The task is to find which of 9 films with (11-20) faces has an electron affinity of 3.04 eV, within 0.06 eV. The electron affinity is calculated one candidate at a time with HSE06@PBE in GPAW. The crystal structures themselves had been relaxed beforehand with a different method, PBE.

Previous calculations provide the band gap of all candidates, as follows:

```
candidate              crystal structure                     film  band gap (eV)
GaAlSb2(11-20)                       R3m                    6.6 Å          0.569
BP(11-20)                       wurtzite                    8.0 Å          1.919
InGaZnO4(11-20)                      R3m                    5.0 Å          2.635
ZnBeO2(11-20)                       P3m1                    4.5 Å          4.361
Ga5In10Sb4As11(11-20)                  –  11 Å, Sb at the surface          1.102
LiHF2(11-20)                        R-3m                    6.1 Å          9.663
Al2AsP(11-20)                       P3m1                   11.9 Å          2.306
BiSb(11-20)                          R3m                    6.7 Å          0.491
HfAl2CdO6(11-20)                   P-3m1                    6.8 Å          3.742
```

A helpful pattern from earlier work on films with (11-20) faces is that those with a larger band gap mostly have a smaller electron affinity. We can use that to decide which candidate to try.

The search begins with Ga5In10Sb4As11(11-20). Its electron affinity is 3.93 eV. The result is above the target. I therefore moved to a crystal with a larger band gap, namely HfAl2CdO6(11-20) (3.742 eV), which gives 3.00 eV. This is close enough to the target of 3.04 eV, so the search ends here, after two runs.